**Selecting from crystals that contain gallium by volume per atom**

This record asks which of 14 crystals that contain gallium has a volume per atom of 10.503 Å³, to within 0.500 Å³. The volume per atom is calculated for one candidate at a time with PBEsol in VASP 6.6.1. The table below gives the known mean atomic mass for every candidate.

| candidate | structure | mean atomic mass (u) |
|---|---|---|
| Ga2In2AsN3 | Cm | 60.75 |
| Zn2Ga | I4/mmm | 66.83 |
| Mn4AlGaB4 | Cmmm | 35.97 |
| Al3GaP4 | Cm | 34.32 |
| GdGaO3 | R3c | 54.99 |
| Sc4Al2GaInN8 | P2/m | 33.15 |
| YSc4GaN6 | P4mm | 35.21 |
| GaIn3S4 | I422 | 67.80 |
| Al3GaB2As6 | P31m | 51.82 |
| ScGa3In2N6 | P31m | 47.32 |
| GaAlAs2 | P3m1 | 61.64 |
| ZnGaAsS | R3m | 60.52 |
| GaCd2AgSe2S2 | Fmm2 | 78.06 |
| ScGaIn2N4 | P3m1 | 50.04 |

For crystals that contain gallium, earlier results link a higher mean atomic mass to a larger volume per atom in most cases, so candidates were chosen with this in mind. The search begins with GaCd2AgSe2S2, whose volume per atom comes out at 24.453 Å³. The value is above the target, so YSc4GaN6 is chosen for its lower mean atomic mass of 35.21 u. Its result is 11.593 Å³. With the result too high, the next choice is Sc4Al2GaInN8, which has a lower mean atomic mass (33.15 u). The calculation gives 10.528 Å³. Target reached: Sc4Al2GaInN8 gives 10.528 Å³, after three runs in total.